The aim is a density of 5.2 g/cm³ for SrZn2P2 (P-3m1), with a tolerance of 0.1 g/cm³. The required pressure is located by a series of PET-MAD-S 1.6 calculations in UPET 0.3.1. The settings considered here are restricted to 0, 3, 6 and 12 GPa.

A first calculation at 6 GPa gives 4.9 g/cm³.

It is known that pressure raises the density. With the current value too low, the calculation was therefore repeated at 12 GPa, which yielded 5.2 g/cm³.

The target is thus reached within the tolerance, and the search was completed after two runs.